The question is which of 12 crystals that contain indium has a maximum zone-centre phonon frequency without LO shift of 660.25 cm⁻¹, within 20.00 cm⁻¹. The maximum zone-centre phonon frequency without LO shift is calculated with PBEsol in VASP, one candidate at a time.

Earlier calculations give the bulk modulus for each candidate, as shown below.

| candidate | structure | bulk modulus (GPa) |
|---|---|---|
| GaIn2AsN2 | Imm2 | 107 |
| ScAl2InN4 | P2/m | 223 |
| InBAsP | R3m | 82 |
| YSc2InN4 | C2/m | 190 |
| In4Sb3P | P-4m2 | 47 |
| LiIn2AgSe4 | I-4 | 41 |
| AlGa3In2Sb6 | P3m1 | 48 |
| AlGaIn2O6 | P-6m2 | 192 |
| LaIn | CsCl type | 54 |
| AlIn2SbAs2 | Cm | 55 |
| Al3InP4 | R3m | 81 |
| GaIn4As3P2 | R3m | 61 |

The choice was guided by earlier results for crystals that contain indium, in which a higher bulk modulus usually accompanied a higher maximum zone-centre phonon frequency without LO shift.

A calculation for GaIn2AsN2, the first candidate, yields 558.51 cm⁻¹. This is too low, so a crystal with a higher bulk modulus is taken next: YSc2InN4, with a bulk modulus of 190 GPa. It gives 593.94 cm⁻¹. Since the value falls short of the target, the next candidate is ScAl2InN4, whose bulk modulus is higher at 223 GPa. Its result is 657.13 cm⁻¹. This crystal is therefore the one that was sought, and the search ended there.